**Finding the biaxial strain in the (010) plane at which TaNbIn2O8 (P2) reaches a target volume per atom**

At which biaxial strain in the (010) plane the volume per atom of TaNbIn2O8 (P2) comes to 11.955 Å³, within 0.030 Å³, is settled here by calculations with PBEsol in VASP. Within this work, runs are possible at -2.4, -1.2, 0, +1.2 and +2.4 % and at no other settings.

The first run, at 0 %, gives 12.083 Å³. It is known that stretching a crystal usually gives it more volume. With the present value too high, the next run therefore uses -1.2 %, which yields 11.949 Å³. The tolerance is satisfied at this point, which concludes the search. Interpolating between the runs gives about -1.15 % as the setting for exactly 11.955 Å³.